Search among films with (110) faces for a given electron affinity

Target: electron affinity of 4.308 eV, within 0.070 eV, among 11 films with (110) faces. Method PBE, program GPAW 26.7.0, one candidate per run. Prior to these calculations, all structures had been relaxed with PBEsol. The table below lists the band gap for each candidate, as obtained in earlier calculations.

| candidate | crystal structure | film | band gap (eV) |
|---|---|---|---|
| MgO(110) | rock salt | 8.9 Å | 2.10 |
| GeSe2(110) | I-42d | 10.2 Å | 1.36 |
| GaN(110) | zinc blende | 11.3 Å | 1.67 |
| Li4PC2N3(110) | Amm2 | 8.0 Å | 3.05 |
| PbTe(110) | rock salt | 13.6 Å | 0.72 |
| AlSb(110) | zinc blende | 10.9 Å | 0.50 |
| MgCdSe2(110) | Pmn2_1 | 7.6 Å | 1.11 |
| BAs(110) | zinc blende | 6.8 Å | 0.43 |
| Si2Ge(110) | C2/m | 11.1 Å, H-capped | 1.29 |
| Ga5As2P3(110) | – | 10 Å, As at the surface | 0.86 |
| Si3SO5(110) | – | 11 Å, S at the surface | 3.33 |

Previous results show that, for films with (110) faces, the band gaps and electron affinities mostly move in opposite directions: a larger band gap goes with a smaller electron affinity. The choice was made accordingly.

For Li4PC2N3(110), taken first, the electron affinity is found to be 1.840 eV.

To raise the value, BAs(110) is calculated (band gap 0.43 eV, smaller): 4.802 eV.

By the linear estimate, the band gap should be about 0.87 eV. Nearest among the remaining crystals: Ga5As2P3(110), 0.86 eV, giving 4.089 eV.

A straight line through the last two results puts the target at a band gap of about 0.73 eV. Of those left, PbTe(110) comes nearest (0.72 eV) and gives 3.959 eV.

The result for PbTe(110) moved away from the target, against the rule of thumb. The band gap is therefore not all that counts. The search is continued. To raise the value, AlSb(110) is calculated (band gap 0.50 eV, smaller): 4.340 eV.

The crystal sought is therefore this one. No further candidates were examined.